Which biaxial strain in the (0001) plane gives WMoTe4 (P-6m2) a band gap of 0.713 eV, within 0.007 eV? Runs with LDA in GPAW settle it. All geometries come from an earlier relaxation with rev-vdW-DF2. Runs are possible only at the following settings: 0, +1, +2 and +3 %.

The search starts at 0 %, with a result of 0.728 eV. Starting at the extreme setting left a value that is too high. Every remaining setting lies on one side. The next run uses +2 % and gives 0.597 eV.

With the target between 0 % and +2 %, +1 % is tried next. It gives 0.693 eV. The search ends without a match. The target of 0.713 eV falls between the results for 0 % and +1 %, which are adjacent settings, and both miss the tolerance. 0 % comes closest at 0.728 eV. Linear interpolation puts the target near +0.4 %.

For reference, the runs above are listed here in the order they were done.

```
strain (%)  band gap (eV)
0                   0.728
2                   0.597
1                   0.693
```